For MgSiN2 (Pna2_1), the question is what share of Mg replaced by Zn gives a lattice parameter c of 5.0727 Å, within 0.0020 Å. Runs at different settings were calculated in VASP with PBE. No settings other than 0, 25, 50, 75 and 100 % can be used in the calculations.

The value at 0 %, the first setting tried, is 5.0272 Å. Since the first result was too low and it came from the setting at the very end of the range, the search had to move in the only direction left. This led to 25 %, which gave 5.0415 Å. A straight line through the last two runs reaches the target at about 80 %. The nearest setting available is 75 %, which gives 5.0639 Å. Following a straight line through the last two points, the target should be reached at about 95 %. At 100 %, the closest setting available, the result is 5.0725 Å. This meets the target of 5.0727 Å within the tolerance, and the search ends.